I want to find, among 13 crystals that contain tungsten, one with a density of states near the Fermi level of 0.562 states/eV per atom within 0.020 states/eV per atom. Each candidate is calculated separately with PBEsol in VASP.

For each candidate I already know the volume per atom from earlier calculations:

| candidate | volume per atom (Å³) |
|---|---|
| TaNbWC3 (P3m1) | 10.73 |
| Ti2VW2N5 (I4mm) | 9.47 |
| TaW2MoP4 (Amm2) | 14.53 |
| TaWN2 (P-6m2) | 10.36 |
| ZrW2N3 (P-3m1) | 10.55 |
| AgWO3 (cubic perovskite) | 11.82 |
| Na2TiWO6 (P4/mmm) | 11.55 |
| W3Mo (P2_1/m) | 15.63 |
| Ta5W (Cmmm) | 17.29 |
| WMo (Cmm2) | 15.54 |
| ZrWSi (Ima2) | 16.33 |
| WP (wurtzite) | 15.86 |
| Ti3WSi2Ge2 (Pm) | 15.04 |

Earlier results for crystals that contain tungsten show that those with a larger volume per atom mostly have a higher density of states near the Fermi level. I use this to choose the next candidate.

First I calculate ZrW2N3: 0.430 states/eV per atom. Too low. I move to a larger volume per atom and choose AgWO3 (11.82 Å³), which gives 0.224 states/eV per atom. With AgWO3 I went further from the target, contrary to the rule of thumb. The volume per atom alone does not decide the matter, and I go on. To bring the value up I need a larger volume per atom, so I calculate W3Mo (15.63 Å³) and find 0.492 states/eV per atom. Linear estimate: a volume per atom of about 16.63 Å³. Among the remaining crystals ZrWSi is closest, with 16.33 Å³, and I find 0.545 states/eV per atom. With 0.545 states/eV per atom, ZrWSi is close enough to 0.562 states/eV per atom. The search took four runs.